### Finding the biaxial strain in the (001) plane that gives K2SiPbTe4 (C2/m) a chosen density

In this part I wanted to find out at which biaxial strain in the (001) plane the density of K2SiPbTe4 (C2/m) reaches 5.090 g/cm³, within 0.010 g/cm³. To answer this I ran calculations with PBE in the unnamed plane-wave code. The settings available to me were -1.5, -0.75, 0, +0.75 and +1.5 %, and no others.

My first run, at 0 %, gave 4.987 g/cm³.

Because stretching a crystal usually lowers its density, and my value was too low, I tried -1.5 % next and obtained 5.090 g/cm³. Because this result is within the tolerance of the target, I did not need any further runs.